**Screening crystals of space group C2/m that contain oxygen by band gap**

The aim is a crystal with a band gap of 3.56 eV, within 0.08 eV, chosen from 9 crystals of space group C2/m that contain oxygen. Candidates are calculated one by one with HSE06 in the unnamed code. Earlier calculations give me the formation energy for each candidate, as follows.

| candidate | formation energy (eV/atom) |
|---|---|
| Y2ScCu3O6 | −2.53 |
| Ba2Cu2O3 | −1.75 |
| ScIn2Cu3O6 | −1.64 |
| AlGa2Ag3O6 | −1.53 |
| Sc3Ga4InO12 | −2.58 |
| SrCa4O5 | −2.93 |
| LaGa2Ag3O6 | −1.52 |
| Ba2TaBiO6 | −2.58 |
| Ti3Pb2O8 | −2.57 |

I rely on a pattern seen earlier for crystals of space group C2/m that contain oxygen: those with a higher formation energy mostly show a smaller band gap.

Starting with ScIn2Cu3O6, I get 2.43 eV. Too low, then. I move to Y2ScCu3O6, whose formation energy is lower at −2.53 eV/atom, and get 3.78 eV. Too high, then. I move to Ba2Cu2O3, whose formation energy is higher at −1.75 eV/atom, and get 3.50 eV. This is close enough to the target of 3.56 eV, so I stop here with this crystal after three runs.